Which of the crystals of the NiAs type has the elastic constant C33 we are after

To find which of 9 crystals of the NiAs type reaches an elastic constant C33 of 70 GPa (within 10 GPa), I calculated candidates one after the other using PET-OMAD-S in UPET.

I have listed the volume per atom for every candidate below, as known from earlier calculations.

```
candidate,volume per atom (Å³)
CdTe,27.404
ScS,17.367
PdSb,20.170
ScSe,19.912
ScTe,24.540
BaO,20.148
RhBi,20.552
NbP,15.562
VN,8.399
```

Earlier results for crystals of the NiAs type show that those with a larger volume per atom mostly have a lower elastic constant C33, so I used that to guide the choice.

First up was ScTe, with a result of 89 GPa. That is too high, so the next candidate needed a larger volume per atom: CdTe, with 27.404 Å³. It gave 74 GPa. This one fits, and the search ended after two runs.